The aim is to identify the biaxial strain in the (001) plane for which the volume per atom of CeO2 (fluorite) equals 13.190 Å³ to within 0.040 Å³. This is addressed by calculations with VASP 6.6.1 at the r2SCAN level. Runs are possible at -2, -1, 0, +1 and +2 % only, and no other settings were considered.

The first calculation, at 0 %, gives 13.379 Å³. Because stretching a crystal usually gives it more volume, and the current value is too high, the search was moved to -2 %. There, 13.008 Å³ was obtained.

Assuming a linear dependence between the last two points, the target would be reached at about -1.0 %. At -1 %, the nearest setting available, 13.192 Å³ is obtained. Since the deviation from 13.190 Å³ is within the tolerance, this setting was accepted and the search was terminated after three runs.